I looked for a minimum direct gap of 1.1 eV, within 0.2 eV, among 8 crystals that contain boron. Each candidate was calculated in turn, using PBE in Quantum ESPRESSO. The structures were relaxed with PBEsol before these calculations.

The table lists the mean atomic mass of each candidate. These values were known beforehand.

```
candidate	structure	mean atomic mass (u)
AlB4N5	R3m	14.03
CsMo2BO8	P-3m1	38.63
AlBO3	R-3c	17.16
InB2SbN2	Cm	47.70
B6As	R-3m	19.97
AlB2N3	I-4m2	15.10
BNO4	I-4	14.80
Sc2GaInB2N6	C2	31.68
```

The choice follows a trend seen for crystals that contain boron: where the mean atomic mass is higher, the minimum direct gap is mostly smaller.

1. First up was AlBO3. The result was 6.0 eV.
2. That is too high, so I picked a crystal with a higher mean atomic mass: InB2SbN2, at 47.70 u. It gave 0.4 eV.
3. That falls short. A crystal with a lower mean atomic mass should help, so I ran CsMo2BO8, whose mean atomic mass is 38.63 u. It gave 3.5 eV.

The search came up empty after three runs. For a target of 1.1 eV, the results and the search rule say the mean atomic mass should lie between 38.63 u and 47.70 u. No untried candidate does. InB2SbN2 was the closest, at 0.4 eV.